# Locating a crystal of a given mean nearest-neighbour distance among crystals that contain indium

The target is a mean nearest-neighbour distance of 2.62 Å, within 0.02 Å, among 14 crystals that contain indium. We evaluate the candidates singly with LDA in VASP. We start from the mean atomic mass, which the table gives for each candidate.

\begin{tabular}{lrr}
\hline
candidate & structure & mean atomic mass (u) \\
\hline
Sc4AlInN6 & Cmmm & 34 \\
In2CuAsS2 & I-4m2 & 72 \\
Ba2InSbSe5 & Cmc2\_1 & 101 \\
InCuPd & P3m1 & 95 \\
In2CdTe4 & I-4 & 122 \\
AlIn3As4 & Cc & 84 \\
NaInO2 & R-3m & 42 \\
Ga5InAs3P3 & P3m1 & 65 \\
Al2In8SbAs3P6 & Pm & 75 \\
In2SbP & P-4m2 & 96 \\
NaInO & P4/mmm & 51 \\
Y6ScInN8 & C2/m & 50 \\
Al3InAs4 & Pmm2 & 62 \\
InAlN2 & P-6m2 & 42 \\
\hline
\end{tabular}

The choice follows a trend in earlier results for crystals that contain indium: a higher mean atomic mass usually comes with a larger mean nearest-neighbour distance. For AlIn3As4, the first candidate, we obtain a mean nearest-neighbour distance of 2.52 Å. The value falls short, so we move to In2SbP, with a higher mean atomic mass of 96 u. It returns 2.62 Å. This crystal is the one the search looks for, so it ends here.